The aim here is to find the share of Ag replaced by Au at which Ag (fcc) has a density of 17.776 g/cm³, give or take 0.400 g/cm³, using calculations with r2SCAN in the unnamed code. Any answer has to come from a short list, since runs are available at 0, 25, 50, 75 and 100 % and nowhere in between.

The opening run is made at 50 % and returns 14.602 g/cm³.

The value falls short of the target. With only one point, the direction is not yet clear, so we try 25 % next, which yields 12.488 g/cm³.

The last step went the wrong way, so the next run is at 100 %, on the other side. It gives 18.673 g/cm³.

With the target caught between the runs at 50 % and 100 %, the natural next step is 75 %, between the two, which yields 16.657 g/cm³.

The target of 17.776 g/cm³ falls in the gap between two neighbouring settings, 75 % and 100 %, and neither result is within the tolerance. The search therefore stops with 100 % as the closest, at 18.673 g/cm³. Drawing a straight line between the two results suggests the target would be met at about 89 %.